**Determination of the pressure at which KNbO3 (R3m) attains a specified static permittivity**

At which pressure does the static permittivity of KNbO3 (R3m) come to 46, to within 2? This is answered here by PBEsol calculations using VASP. Runs are limited to the following settings: 0, 2, 4 and 6 GPa.

At 4 GPa, a value of 67 is obtained. As the result is too high and a single run does not indicate the direction, a second calculation is performed at 0 GPa, yielding 45. The target of 46 is thus reached within the tolerance, and the search ends here.